r2SCAN calculations in the unnamed code are used to find the pressure at which Cu3AsSe3S (R3m) has a mean nearest-neighbour distance of 2.277 Å, to within 0.002 Å. The available settings are 0, 1, 2 and 4 GPa, and no runs can be made at other values.

Run 1 at 1 GPa yields 2.307 Å. So far the result is too high. Because pressure usually brings the atoms closer together, the search moves to 2 GPa. The result there is 2.297 Å. A straight line through the last two runs reaches the target at about 4.0 GPa. Nearest available setting: 4 GPa, giving 2.278 Å. This meets the target within the tolerance, and no further runs are needed.

The runs described so far, in the order they were made:

\begin{tabular}{lr}
\hline
pressure (GPa) & mean nearest-neighbour distance (Å) \\
\hline
1 & 2.307 \\
2 & 2.297 \\
4 & 2.278 \\
\hline
\end{tabular}